Target: a band gap of 5.9 eV, within 0.3 eV. Candidates: 12 crystals of two elements. Method: PBE0 in VASP, one calculation per candidate. For the record, PBE was used to relax the crystal structures before these values were calculated. For every candidate, the mean atomic mass is known in advance, as the table shows.

| candidate | structure | mean atomic mass (u) |
|---|---|---|
| SiGe | zinc blende | 50.4 |
| BeTe | wurtzite | 68.3 |
| CdF2 | fluorite | 50.1 |
| SiGe | wurtzite | 50.4 |
| Na2S | antifluorite | 26.0 |
| SnO2 | rutile | 50.2 |
| CO2 | P4_32_12 | 14.7 |
| GaAs | wurtzite | 72.3 |
| ZnSe | wurtzite | 72.2 |
| BeO | wurtzite | 12.5 |
| WO3 | P4/nmm | 58.0 |
| GeO2 | P4_32_12 | 34.9 |

For crystals of two elements, earlier data suggest the mean atomic mass and the band gap mostly move in opposite directions: a higher mean atomic mass usually means a smaller band gap. This steers the search.

For the first candidate, WO3, the calculated band gap is 2.2 eV.

Below target. Next is GeO2, chosen for its lower mean atomic mass (34.9 u), and it gives 5.9 eV.

This is the crystal we were looking for, found after two runs.